The aim is to find the pressure at which YNbO4 (Cmmm) has a band gap of 2.228 eV, within 0.004 eV. The runs use PBEsol in CP2K. The possible settings are 0, 2.5, 5 and 7.5 GPa. Values between them were not calculated.

The first run, at 0 GPa, gives 2.198 eV. A result that is too low at an extreme setting leaves settings on one side only. The search therefore continued with 2.5 GPa. This run gave 2.225 eV. The target is reached at 2.5 GPa, with 2.225 eV.